Ionisation energy screening across films that contain zinc

Among 10 films that contain zinc, a crystal with an ionisation energy of 5.806 eV ± 0.060 eV is sought. Candidates are calculated one by one with PBE in VASP 6.6.1.

Values of the mean nearest-neighbour distance from earlier calculations are given for each candidate in the table below.

<table>
<tr><th>candidate</th><th>crystal structure</th><th>film</th><th>mean nearest-neighbour distance (Å)</th></tr>
<tr><td>ZnSiSb2(11-20)</td><td>P3m1</td><td>8.6 Å</td><td>2.58</td></tr>
<tr><td>ZnHg2Te3(010)</td><td>Imm2</td><td>13.7 Å</td><td>2.73</td></tr>
<tr><td>Mg3Zn2O5(110)</td><td>I4/mmm</td><td>8.6 Å</td><td>2.12</td></tr>
<tr><td>ZnO(001)</td><td>rock salt</td><td>13.0 Å</td><td>2.16</td></tr>
<tr><td>ZnHg2Te2Se(100)</td><td>I-4m2</td><td>4.5 Å</td><td>2.63</td></tr>
<tr><td>Zn2BeHg2Te5(11-20)</td><td>R3m</td><td>8.8 Å</td><td>2.63</td></tr>
<tr><td>Zn2CdO3(010)</td><td>Imm2</td><td>10.2 Å</td><td>1.99</td></tr>
<tr><td>MgZnSe2(10-10)</td><td>P6_3mc</td><td>7.2 Å</td><td>2.46</td></tr>
<tr><td>ZnBeO2(110)</td><td>I-42d</td><td>6.1 Å</td><td>1.68</td></tr>
<tr><td>ZnBi(010)</td><td>Pbca</td><td>8.1 Å</td><td>2.74</td></tr>
</table>

In earlier results for films that contain zinc, mean nearest-neighbour distance and ionisation energy mostly move in opposite directions, with a larger mean nearest-neighbour distance corresponding to a lower ionisation energy. Candidates are chosen accordingly. First, Mg3Zn2O5(110) is calculated, giving 5.015 eV. Below target, so the next choice is ZnBeO2(110), with a smaller mean nearest-neighbour distance of 1.68 Å. It yields 6.214 eV. Since the result exceeds the target, the search turns to Zn2CdO3(010), whose mean nearest-neighbour distance is larger, at 1.99 Å. Its result is 6.108 eV. Search ended without a match. From the results obtained and the search rule, the wanted crystal should have a mean nearest-neighbour distance between 1.99 Å and 2.12 Å. No untried candidate falls in this interval. Closest result: Zn2CdO3(010), with 6.108 eV.